Using PBEsol in VASP, we calculate the minimum direct gap of TaAgO3 (cubic perovskite) at several settings of the biaxial strain in the (001) plane, looking for the one that gives 2.05 eV within 0.01 eV. Runs are available at 0, +1.5, +3 and +4.5 % and at no other settings.

A first calculation at 0 % yields 2.15 eV. The value from the first run, made at the end of the range, is too high. The remaining settings all lie on one side, so +3 % comes next. It yields 1.97 eV.

From a linear estimate through the last two runs we get about +1.7 %, so we run at the nearest available setting, +1.5 %. It gives 2.05 eV. We are now close enough to the target of 2.05 eV, and the search is complete after three runs.